## Searching among crystals of three elements for a wanted maximum zone-centre phonon frequency without LO shift

The task is to find, among 15 crystals of three elements, a crystal with a maximum zone-centre phonon frequency without LO shift of 781 cm⁻¹, give or take 20 cm⁻¹. Calculations with HSE06, carried out in the unnamed code, are made for one candidate after another.

Earlier calculations give the volume per atom of each candidate, and these values are listed in the table below.

```
candidate	volume per atom (Å³)
Sr3GaO (Pm-3m)	27.151
AlCu2Sn3 (Fmm2)	19.468
Al5InP6 (C222)	21.277
AlAuTe2 (I-42d)	29.982
GaCuO2 (R-3m)	10.982
GeSnP2 (I-42d)	22.530
LaLuS3 (Pnma)	24.431
Mg2Sc6C (Fm-3m)	21.898
Ti3AsO2 (P-3m1)	11.730
NiAgO2 (R-3m)	11.491
GaIrO4 (I4_1md)	10.184
InCu2Au (P4/mmm)	15.667
ZnGa2O4 (spinel)	10.344
LaCuO2 (R-3m)	18.080
RuMoGe (P-6m2)	14.261
```

Among crystals of three elements, a larger volume per atom has mostly gone together with a lower maximum zone-centre phonon frequency without LO shift in earlier results, and the search uses this to decide which candidate to try.

The search begins with ZnGa2O4, which yields 716 cm⁻¹.

The result falls short of the target. We therefore choose GaIrO4, with its smaller volume per atom of 10.184 Å³, and the calculation gives 777 cm⁻¹.

This is within the tolerance around the target of 781 cm⁻¹, so the crystal sought has been found.